Screening crystals that contain lithium for a chosen maximum zone-centre phonon frequency without LO shift

This search covers 12 crystals that contain lithium. The target is a maximum zone-centre phonon frequency without LO shift of 587.77 cm⁻¹, within 20.00 cm⁻¹, and each candidate gets its own PBE run in VASP. Earlier calculations provide the following values of bulk modulus for the candidates.

| candidate | structure | bulk modulus (GPa) |
|---|---|---|
| Na2LiInP2 | P-4m2 | 37.74 |
| Li2ZnAl | Heusler | 38.93 |
| LiAgO | I4/mmm | 64.83 |
| CaLiInF6 | P-31c | 55.81 |
| NaLiSe | half-Heusler | 27.80 |
| Li4BrCl3 | Cmmm | 30.19 |
| LiTaO3 | Cmcm | 69.65 |
| LiRuN | P6_3mc | 100.62 |
| Li2MgPbP2O8 | P-3 | 90.22 |
| Li2Te | antifluorite | 26.19 |
| CaLiMg2 | P4/mmm | 25.12 |
| LiScBi2O7 | C2 | 78.57 |

Earlier results for crystals that contain lithium show that a higher bulk modulus mostly goes with a higher maximum zone-centre phonon frequency without LO shift. This guides the choice. We calculate CaLiMg2 first and get 295.11 cm⁻¹. That falls short. A higher bulk modulus should help, so we take LiAgO with 64.83 GPa. It yields 593.39 cm⁻¹. This is the crystal we wanted. We stop here.